For Al2Cu (antifluorite), the biaxial strain in the (001) plane is varied until the mean nearest-neighbour distance reaches 2.497 Å, within 0.003 Å. Each value comes from PBE in SIESTA. Settings available for runs: -3, -1.5, 0, +1.5 and +3 %. Intermediate values are not covered.

The search begins at 0 %, with a result of 2.513 Å.

So far the result is too high. It is known that stretching a crystal usually moves its atoms apart, so -1.5 % is the next setting to try. It gives 2.499 Å. That is close enough to the target of 2.497 Å, and no further runs are needed.